### A search over the share of Cu replaced by Co for a target density of states near the Fermi level in Cu3Sn (P6_3/mmc)

The question here is at which share of Cu replaced by Co the density of states near the Fermi level of Cu3Sn (P6_3/mmc) reaches 0.49 states/eV per atom, within 0.02 states/eV per atom. Calculations with LDA in VASP answer it. The structures were not relaxed with the same method. That step had been done with PBEsol beforehand. Since the calculations can only be done at 0, 5.56, 8.33 and 16.67 %, the question really comes down to which of these settings gets closest.

A first run at 0 % gives 0.26 states/eV per atom. Starting at an extreme setting has a useful consequence here: the value was too low, so every remaining candidate lies on the same side. The next run used 5.56 % and returned 0.36 states/eV per atom. The last two points, joined by a straight line, hit the target at about 12.8 %. The nearest setting to that is 16.67 %, which comes out at 0.53 states/eV per atom. With the target somewhere between 5.56 % and 16.67 %, the obvious next setting is 8.33 %. The result is 0.43 states/eV per atom. The search ends without a match. The target of 0.49 states/eV per atom falls between the results for the neighbouring settings 8.33 % and 16.67 %, and both miss it by more than the tolerance. 16.67 % comes closest, with 0.53 states/eV per atom. Interpolating linearly, the target would be reached at roughly 13.3 %.